For Li2MgGe2Sn (R3m), the question is at which biaxial strain in the (0001) plane the volume per atom reaches 21.474 Å³, within 0.040 Å³. Calculations with PBE in VASP answer it one run at a time. Only the following settings can be computed: -0.8, 0, +0.8 and +1.6 %.

Starting at +1.6 %, the calculation returns 22.029 Å³.

With the current result too high, physics offers a clear hint: stretching a crystal usually gives it more volume. Following that hint, the search moves to 0 %, which gives 21.496 Å³. The target of 21.474 Å³ has now been reached closely enough, and the search finishes after two runs.